Picking one of the crystals that contain gallium by its transverse speed of sound

We look for a transverse speed of sound of 2.98 km/s, within 0.08 km/s, among 12 crystals that contain gallium. Each candidate is calculated in turn with SevenNet-l3i5 in SevenNet. Below, the candidates are listed with their known mean atomic masses.

```
candidate,mean atomic mass (u)
AlGa3Ag4Te8 (C2),105.5
Y6GaInN8 (C2/m),51.9
Ga4In2Sb4AsP (Pm),91.8
Ga3WMo2O12 (C2/m),43.2
SrAlGaGe2O8 (P3),35.2
GaW3C (Pm-3m),126.7
Ga2InSb3 (Cmc2_1),103.3
YGaN2 (P3m1),46.7
Lu2AlGaO6 (R3),54.3
Ba3Sr3GaBiO2 (P-4m2),98.6
Sc2GaInN4 (Cmmm),41.3
Na3Ga2Tl3N6 (P-6),64.7
```

Among crystals that contain gallium, a higher mean atomic mass has mostly gone with a lower transverse speed of sound in earlier results. The search uses this to pick candidates.

The first candidate is AlGa3Ag4Te8, with a transverse speed of sound of 1.53 km/s.

Since the value lies below the target, we take Lu2AlGaO6, whose mean atomic mass is lower at 54.3 u. Its result is 2.97 km/s.

So this crystal meets the target 2.98 km/s, and no further candidates need to be checked.